Using r2SCAN in VASP, I went through 17 crystals of space group P3m1 that contain oxygen one at a time to find one with a band gap of 1.281 eV, allowing 0.100 eV.

Earlier calculations had given the formation energy for every candidate, listed below.

```
candidate   formation energy (eV/atom)
Zn2SnO3                          −1.35
Si3SnO8                          −2.55
GaCuSeO                          −0.68
Mg3Zn2CdO6                       −2.18
CaGeCO                           −0.02
AlCuO2                           −1.85
YAlO3                            −3.32
MgCd2O3                          −1.70
Zn2CdSnO4                        −1.28
K3NaTeSeO8                       −1.56
MgZn3O4                          −1.98
ZrHfGeO6                         −2.87
MgCd3O4                          −1.58
InCdCuO3                         −1.11
Zn2CdO3                          −1.45
MgCdO2                           −2.00
ScBiO3                           −2.39
```

In earlier results for crystals of space group P3m1 that contain oxygen, the band gap was mostly smaller when the formation energy was higher, which I used to pick the next candidate.

I started with Si3SnO8, which gave 3.904 eV. That was too high, so I took a crystal with a higher formation energy next: InCdCuO3, with a formation energy of −1.11 eV/atom. It gave 0.000 eV. From a linear estimate based on the last two results, the target corresponded to a formation energy of roughly −1.58 eV/atom. The closest remaining candidate was MgCd3O4, at −1.58 eV/atom, which gave 0.519 eV. A straight line through the last two results put the target at a formation energy of about −2.27 eV/atom. Of the crystals left, Mg3Zn2CdO6 came nearest (−2.18 eV/atom), and it gave 1.419 eV. A linear estimate from the previous two results put the target at a formation energy near −2.09 eV/atom. Next was MgCdO2, whose formation energy of −2.00 eV/atom was the closest left, and it came out at 1.250 eV. The result was within the tolerance, so the search among the crystals ended here after five runs.